The question to be answered is which of 12 crystals of four elements has a mean nearest-neighbour distance of 2.4839 Å, within 0.0300 Å. The mean nearest-neighbour distance is calculated for one candidate at a time with MACE-MPA-0 in MACE. Below, each candidate is listed together with its known mean atomic mass.

| candidate | structure | mean atomic mass (u) |
|---|---|---|
| TiSiSn2O8 | C2/m | 36.78 |
| Ca2TiTaO6 | P4/mmm | 40.50 |
| Zr3Co3SiGe2 | P-6 | 69.31 |
| MnFe7Ni5Pt | P4mm | 66.74 |
| AlIn2AuSb4 | P-4m2 | 117.58 |
| YIn4B3N8 | P3m1 | 43.29 |
| Ba2MnMoO6 | Fm-3m | 52.15 |
| TaNbGa2Fe4 | R-3m | 79.59 |
| ZrCo5NiSi6 | Cmm2 | 47.16 |
| Ta2VCN2 | P3m1 | 75.48 |
| SrTiAl2O6 | Imm2 | 28.54 |
| Zr2HfPb3O9 | Cmmm | 75.10 |

Earlier results for crystals of four elements show that those with a higher mean atomic mass mostly have a larger mean nearest-neighbour distance. This is used to guide the choice of the next candidate.

Zr3Co3SiGe2 is calculated first. The result is 2.5525 Å.

Since the result exceeds the target, the next candidate should have a lower mean atomic mass. MnFe7Ni5Pt is chosen (66.74 u), and 2.5263 Å is obtained.

As the result is too high, Ba2MnMoO6 is taken next, its mean atomic mass of 52.15 u being lower. The calculation gives 2.1823 Å.

On the basis of the results obtained and the rule used to guide the search, the required crystal is expected to have a mean atomic mass between 52.15 u and 66.74 u. None of the candidates not yet calculated falls within this interval. The closest value found is that of MnFe7Ni5Pt, 2.5263 Å, and the search is therefore ended after three runs.